The task is to pick, from 13 films with (11-20) faces that contain germanium, a crystal whose electron affinity is 3.49 eV, within 0.04 eV. The electron affinity is computed with r2SCAN in VASP 6.6.1, one candidate after another. For the structures themselves, a relaxation with PBEsol was done first, and these calculations start from it.

Earlier calculations give the band gap for every candidate, listed below.

```
candidate           crystal structure                    film  band gap (eV)
Ge2Sn(11-20)                    P-3m1         6.3 Å, H-capped            1.3
SiGeSn2(11-20)                    R3m         8.5 Å, H-capped            1.0
ZnGeAs2(11-20)                    R3m                   4.0 Å            1.2
Ge4SnTe4S(11-20)                  R3m                   8.4 Å            0.8
Ge4SnTe2S3(11-20)                 R3m                   4.0 Å            1.3
TaGe2Sb(11-20)                    R3m                   3.7 Å            0.6
GeSnTeS(11-20)                    R3m                   8.3 Å            0.8
GePb2C(11-20)                     R3m                   4.0 Å            0.6
Ge(11-20)                    P6_3/mmc        12.0 Å, H-capped            1.1
GeSn(11-20)                      R-3m         6.5 Å, H-capped            1.1
Si3Ge(11-20)                      R3m         9.7 Å, H-capped            1.3
Hg5Ge3Sn2S5(11-20)                  –  9 Å, Sn at the surface            0.8
SiGe2(11-20)                     P3m1         5.9 Å, H-capped            1.8
```

Earlier results show that, for films with (11-20) faces that contain germanium, those with a larger band gap mostly have a smaller electron affinity. The choice of candidates follows this.

I started with Ge4SnTe4S(11-20), whose electron affinity comes out as 3.98 eV. This is too high. Going to a larger band gap leads to ZnGeAs2(11-20), at 1.2 eV, which gives 4.36 eV. Against the trend, ZnGeAs2(11-20) ends up further from the target. That means the band gap does not account for everything. Since the result is too high, I moved to a crystal with a larger band gap, namely Ge2Sn(11-20) (1.3 eV), which gives 3.47 eV. With this result the crystal counts as a match for 3.49 eV, and no further candidates need to be checked.